# Minimum direct gap of HgS (zinc blende) as a function of thickness of a film with (110) faces

The aim is to find the thickness of a film with (110) faces at which HgS (zinc blende) has a minimum direct gap of 1.03 eV, within 0.06 eV. The minimum direct gap is calculated with HSE06 in VASP 6.6.1. All calculations start from structures relaxed with r2SCAN. The available settings are limited to 4.2, 10.4, 16.6 and 22.9 Å.

The first run, at 10.4 Å, gives 1.34 eV. This exceeds the target. A second run at 4.2 Å is needed to find the direction, and it gives 2.11 eV. The value moved away from the target. A run on the other side, at 16.6 Å, gives 1.07 eV. This meets the target of 1.03 eV within the tolerance, and no further runs are needed.

Each run described above appears in the table below, in the order in which it was made.

```
thickness (Å)  minimum direct gap (eV)
10.4                              1.34
4.2                               2.11
16.6                              1.07
```